Among 10 crystals of space group Pmmn, I search for a longitudinal speed of sound of 7.3 km/s within 0.1 km/s, using PBEsol in VASP for one candidate after another. For each candidate, the mean nearest-neighbour distance is available from earlier calculations:

| candidate | mean nearest-neighbour distance (Å) |
|---|---|
| AlAg | 2.6982 |
| Zr2CN | 2.2918 |
| MgPbS2 | 2.6573 |
| CuAg | 2.6401 |
| MgCdO2 | 2.1456 |
| RuC2 | 1.6874 |
| AlNi | 2.4601 |
| Ru3Sb | 2.6727 |
| AlCu | 2.4901 |
| CuIr | 2.5783 |

For crystals of space group Pmmn, a larger mean nearest-neighbour distance has mostly gone with a lower longitudinal speed of sound in earlier results, and this guided my choice. The first candidate is Zr2CN, with a longitudinal speed of sound of 8.4 km/s. Since the value is above the target, I choose CuIr, whose mean nearest-neighbour distance is larger at 2.5783 Å. Its result is 4.8 km/s. A linear estimate from the last two results points to a mean nearest-neighbour distance near 2.3793 Å. The closest remaining candidate is AlNi, at 2.4601 Å, which gives 6.6 km/s. The search ends here with no match. Judging by what I have computed and by the rule I followed, the mean nearest-neighbour distance should lie between 2.2918 Å and 2.4601 Å. Among the candidates I have not yet tried, none lies there. Of all the crystals I did compute, AlNi came closest, with 6.6 km/s.